Task: among 12 bromine-doped crystals that contain sulfur, find one with a substitution energy of -0.7 eV to within 0.1 eV. Candidates are calculated one after another with PET-MAD-S 1.6+D3(BJ) in UPET.

Each candidate's distance to the site's neighbours is known from previous calculations and listed below.

\begin{tabular}{lrrr}
\hline
candidate & crystal structure & defect & mean distance to neighbours (Å) \\
\hline
W4TeSe6S & P3m1 & Br-doped, cell of 48 atoms & 2.5631 \\
ZrSeS & C2/m & Br-doped, cell of 36 atoms & 2.8403 \\
TiS2 & CdI2 type & Br-doped, cell of 27 atoms & 2.6774 \\
SiS2 & CdI2 type & Br-doped, cell of 54 atoms & 2.6290 \\
W2TeS3 & P3m1 & Br-doped, cell of 24 atoms & 2.6095 \\
Ga2SeS & P3m1 & Br-doped, cell of 32 atoms & 2.6145 \\
WMoS4 & P-3m1 & Br-doped, cell of 48 atoms & 2.5934 \\
Zr2Sn2Se5S3 & Cm & Br-doped, cell of 24 atoms & 2.8822 \\
Zr3Se4S2 & R3 & Br-doped, cell of 36 atoms & 2.8469 \\
MoSeS & R3m & Br-doped, −3\% biaxial strain in the (0001) plane, cell of 36 atoms & 2.5688 \\
WMo3S8 & Pmm2 & Br-doped, cell of 24 atoms & 2.5938 \\
SnS2 & CdI2 type & Br-doped, +1.6\% biaxial strain in the (0001) plane, cell of 27 atoms & 2.8629 \\
\hline
\end{tabular}

The choice is guided by earlier results for bromine-doped crystals that contain sulfur, where a larger distance to the site's neighbours mostly came with a lower substitution energy.

First candidate: Br-doped W2TeS3, with a substitution energy of 1.2 eV. The last result is above the target, so the search moves to a larger distance to the site's neighbours. Br-doped Zr2Sn2Se5S3, with 2.8822 Å, gives -0.7 eV. This one fits -0.7 eV within the tolerance, so the search ends here after two runs.